At which biaxial strain in the (110) plane does the mean nearest-neighbour distance of TaW3 (Pm-3n) come to 2.6081 Å, within 0.0010 Å? This is answered with calculations using PBEsol in VASP. The choice is limited to -2, -1, 0, +1 and +2 %, because runs were possible only at these settings.

A first run at 0 % results in 2.6190 Å. Up to this point the value was too high. It is known that stretching a crystal usually moves its atoms apart, so the search moved to -2 % and obtained 2.5959 Å. A linear estimate from the last two runs puts the target at about -0.9 %, so the next run is at -1 %, the nearest setting available. It gives 2.6074 Å. This meets the target within the tolerance, which ended the search.

The table below lists all runs described above, in the order in which they were made.

```
strain (%)  mean nearest-neighbour distance (Å)
0                                        2.6190
-2                                       2.5959
-1                                       2.6074
```